A target mean nearest-neighbour distance among crystals of space group P4/mmm

Among 14 crystals of space group P4/mmm, which reaches a mean nearest-neighbour distance of 3.608 Å to within 0.060 Å? Calculations with GPAW at the r2SCAN level, one crystal at a time, decide it. The mean atomic mass is already known for all candidates:

| candidate | mean atomic mass (u) |
|---|---|
| NaLaPb2O6 | 67 |
| CaMgS2 | 32 |
| Ag2PdBr4 | 92 |
| Sn2Pb2TeSe3 | 127 |
| TiTa2Ru3 | 119 |
| GaH2F | 23 |
| CsKAu2 | 141 |
| Y2Ga8Co | 72 |
| Cs2IBr | 118 |
| Ti3Ga | 53 |
| LuGa5Co | 83 |
| KRu2BiO6 | 55 |
| CaIn2Sn | 97 |
| InP | 73 |

Following earlier results for crystals of space group P4/mmm, in which a higher mean atomic mass mostly came with a larger mean nearest-neighbour distance, the choice is made accordingly. The first candidate is NaLaPb2O6, with a mean nearest-neighbour distance of 2.267 Å. Below the target, hence CsKAu2 next, whose mean atomic mass of 141 u is higher. Result: 3.577 Å. That is within tolerance. This crystal is the one looked for, and the search ends.